Selection of a crystal with a given density from a set of crystals of three elements

Which of 11 crystals of three elements has a density of 8.636 g/cm³, to within 0.300 g/cm³, is determined by calculating one candidate after another with LDA in VASP 6.6.1. Known values of the mean atomic mass are collected for every candidate in the table below.

```
candidate  structure  mean atomic mass (u)
YScO3            R3c                    36
HfNb2N3        P-3m1                    68
HfNbN2         P-6m2                    75
TiSi3Ge4       P-43m                    53
Al2RhIr       P4/mmm                    87
AlBiO3           R3c                    57
LuAlO3           R-3                    50
AlIn2N3        P-3m1                    50
MgPtPb          Imma                   142
PdPtSi2       P2_1/m                    89
Ga2BiN3         P3m1                    65
```

For crystals of three elements, a higher mean atomic mass has been found in earlier results to go mostly with a higher density, and the selection was guided accordingly.

A first calculation is performed for YScO3 and yields a density of 4.900 g/cm³. A crystal with a higher mean atomic mass is required because the result lies below the target. HfNbN2, with a mean atomic mass of 75 u, is calculated next and gives 11.652 g/cm³. The straight line through the latest two results reaches the target near a mean atomic mass of 58 u. AlBiO3, whose mean atomic mass of 57 u is the closest of the remaining candidates, is calculated next and gives 8.826 g/cm³. This is within the tolerance of the target, 8.636 g/cm³, and this crystal is therefore identified as the one sought. The search ended after three runs.